## Searching crystals that contain hafnium for a given shear modulus

We have 11 crystals that contain hafnium, and we want the one whose shear modulus comes to 126.6 GPa, give or take 6.0 GPa. Each candidate gets its own PET-OMat-S calculation in UPET 0.3.1.

The table below lists the formation energy for each candidate, taken from earlier calculations.

| candidate | formation energy (eV/atom) |
|---|---|
| HfTi2MoSi4 (Pm) | -0.636 |
| Hf5TiCr2N8 (I4/mmm) | -1.455 |
| HfNb (P2_1/m) | 0.065 |
| ZrHfTiN3 (Imm2) | -1.778 |
| HfPtGe (half-Heusler) | -0.971 |
| HfVN2 (Imm2) | -1.280 |
| HfTa2N3 (P2/m) | -1.206 |
| Zr2HfVN4 (C2/m) | -1.588 |
| ScHf3Ti4Si8 (Pm) | -0.774 |
| ScHf2V (Pmm2) | 0.221 |
| Hf2TaNb2C5 (C2/m) | -0.771 |

We can use a trend from earlier results: among crystals that contain hafnium, when the formation energy goes up, the shear modulus mostly goes down. So when the shear modulus should be lower, we pick a candidate whose formation energy is higher.

Our first choice is HfPtGe, and we get 57.3 GPa.

This is below the target. The next crystal is ZrHfTiN3, whose formation energy of -1.778 eV/atom is lower. It gives 133.6 GPa.

From the last two results, a straight line says we need a formation energy of roughly -1.704 eV/atom. Among the remaining crystals, Zr2HfVN4 is nearest with -1.588 eV/atom. Its result is 127.4 GPa.

This is the one, so we stop the search here.